The question addressed here is what biaxial strain in the (001) plane gives WMoO6 (P4cc) a density of 5.868 g/cm³, allowing a deviation of 0.010 g/cm³. It is answered by calculations with PBEsol in the unnamed code. Only the following settings can be computed: -2.4, -1.6, -0.8 and 0 %.

Starting at −1.6 %, the calculation returns 5.936 g/cm³. The result up to this point is too high. Given that stretching a crystal usually lowers its density, the setting −0.8 % is taken next, and it gives 5.864 g/cm³.

The result is within the tolerance, so no further runs are needed. The search required two runs in total. An interpolation between the runs places the exact target of 5.868 g/cm³ near −0.844 %.